Among 11 crystals of three elements, I looked for one with a density of 8.630 g/cm³ (within 0.100 g/cm³), calculating candidates one by one with EAM in LAMMPS.

For guidance, the table gives the known mean atomic mass of every candidate.

```
candidate         mean atomic mass (u)
NiCu4Ag3 (Cm)                       80
FeCo2Ni (I-4m2)                     58
TiAgPd2 (Pmmn)                      92
Fe14CoPd (Pm-3m)                    59
Co3Ni3Pd4 (Cm)                      78
TiTaCo2 (P4/mmm)                    87
Co3Ni2Pd2 (R3m)                     72
Co2NiCu (Pmm2)                      60
Fe2NiCu (P4/mmm)                    58
Co6NiPt (P4/mmm)                    76
AgPtMo2 (Pmm2)                     124
```

The choice of the next candidate is guided by earlier results for crystals of three elements, in which a higher mean atomic mass mostly coincided with a higher density.

For the first candidate, Co3Ni2Pd2, the density comes out as 9.723 g/cm³. The value is too high. Moving to a lower mean atomic mass, the next candidate was FeCo2Ni, with 58 u, and it gave 8.618 g/cm³. This crystal is accordingly the one that was being looked for, and no further candidates need to be examined.